## Which of the crystals that contain iron has the wanted net spin moment per atom

This entry records a search among 9 crystals that contain iron for a net spin moment per atom of 1.511 μB, within 0.060 μB. I run r2SCAN in VASP 6.6.1 for one candidate at a time. The crystal structures were relaxed beforehand with PBEsol, not with the method used here. The density of states near the Fermi level of each candidate is known from earlier calculations:

\begin{tabular}{lrr}
\hline
candidate & structure & DOS within 0.2 eV of the Fermi level (states/eV per atom) \\
\hline
Fe2CoNi & I4/mmm & 0.9 \\
FePd6Sb & P4/mmm & 0.5 \\
FeRh & CsCl type & 0.8 \\
Fe3Co2Pt & P-3m1 & 0.8 \\
LaYFe2O6 & I-42m & 0.3 \\
FeCoNiPt & Pmm2 & 0.8 \\
FeCoNi2 & Pmmm & 0.6 \\
Fe2SbTe & P-6m2 & 0.9 \\
MnFeMo4B4 & P4/m & 0.4 \\
\hline
\end{tabular}

For crystals that contain iron, earlier results suggest that the net spin moment per atom is mostly larger when the density of states near the Fermi level is higher. I pick the next candidate with this in mind. Starting with Fe2CoNi, I obtain a net spin moment per atom of 1.944 μB. The result is too high. Next is FeRh, whose density of states near the Fermi level is lower at 0.8 states/eV per atom, and it gives 2.189 μB. The result for FeRh moved away from the target, against the rule of thumb, so the density of states near the Fermi level is not all that counts. I continue the search. To bring the value down I go to a lower density of states near the Fermi level: FeCoNi2 at 0.6 states/eV per atom gives 1.509 μB. I stop at FeCoNi2, which gives 1.509 μB, close enough to 1.511 μB. I needed three runs.